This section describes a search for the strain along [001] under uniaxial stress that brings the volume per atom of PdPb2 (I4/mcm) to 24.264 Å³, with a tolerance of 0.030 Å³. All runs use PBE in GPAW. Runs are restricted to the settings -3, -1.5, 0, +1.5 and +3 %.

The first run is made at +1.5 % and gives 24.384 Å³. The next setting is -1.5 %, since the value so far is too high and stretching a crystal usually gives it more volume. The run with -1.5 % returns 24.108 Å³. From a linear estimate based on the last two results, the target is expected near +0.2 %. The closest setting that can be used is 0 %, where 24.246 Å³ is obtained. This is within the tolerance around the target of 24.264 Å³, and the search is ended after three runs.